# Search among films that contain antimony for a target electron affinity

The question is which of 11 films that contain antimony has an electron affinity of 3.94 eV, within 0.04 eV. The electron affinity is calculated for one candidate at a time with PBEsol in Quantum ESPRESSO 7.5. From earlier calculations, the following values of band gap are available for the candidates:

| candidate | crystal structure | film | band gap (eV) |
|---|---|---|---|
| Ga2SbAs(11-20) | R3m | 8.3 Å | 0.7 |
| GaIn4Sb2P3(11-20) | R3m | 4.3 Å | 1.5 |
| AlIn2Sb2P(11-20) | P3m1 | 4.4 Å | 1.5 |
| Al3SbAsP(010) | Cm | 6.1 Å | 0.1 |
| B3Sb2As(100) | Imm2 | 7.2 Å | 0.3 |
| AlIn4Sb3As2(010) | Cm | 8.9 Å | 0.9 |
| InBSbP(11-20) | P3m1 | 3.9 Å | 0.9 |
| Al3GaSb3P(010) | Cm | 4.2 Å | 1.4 |
| In2SbP(11-20) | P3m1 | 6.6 Å | 0.6 |
| InSb(110) | zinc blende | 13.8 Å | 0.5 |
| AlIn2SbAs2(010) | Imm2 | 8.7 Å | 0.7 |

For films that contain antimony, earlier results indicate that the electron affinity is mostly smaller when the band gap is larger. This trend was applied when selecting candidates. For B3Sb2As(100), the first candidate, an electron affinity of 4.70 eV is calculated. The value lies above the target, and a candidate with a larger band gap is taken: AlIn4Sb3As2(010) (0.9 eV), which gives 3.92 eV. This crystal matches the target of 3.94 eV within the tolerance and is taken as the result of the search.